### Finding a crystal with the wanted Debye temperature among crystals of three elements

Among 11 crystals of three elements, we look for one with a Debye temperature of 177.4 K, to within 20.0 K. Each candidate is calculated in turn, with PBE in the unnamed plane-wave code.

The table below gives the mean atomic mass of each candidate, which is known beforehand.

```
candidate,structure,mean atomic mass (u)
YCoO3,cubic perovskite,39.17
Sn4Se5S3,Cm,80.49
Ti6AlN7,C2/m,29.45
Pb7SeS6,C2/m,122.98
ScAuSn,half-Heusler,120.21
LaPtBi,half-Heusler,180.99
ZnGaCu2,P4/mmm,65.55
ScInN2,P4/nmm,46.95
AlIn6N7,C2/m,58.14
InAgSe2,I-42d,95.16
Be3PbO4,P-62c,37.28
```

For crystals of three elements, earlier results suggest a simple rule: a higher mean atomic mass mostly means a lower Debye temperature. We follow it here.

1. Starting with ScInN2, we get 601.4 K.
2. Since the result is above the target, we pick Pb7SeS6, with a higher mean atomic mass of 122.98 u. Result: 218.9 K.
3. The value is too high. Going to a higher mean atomic mass, the next candidate is LaPtBi at 180.99 u, giving 190.9 K.

So this is the crystal we wanted, and the search ends here.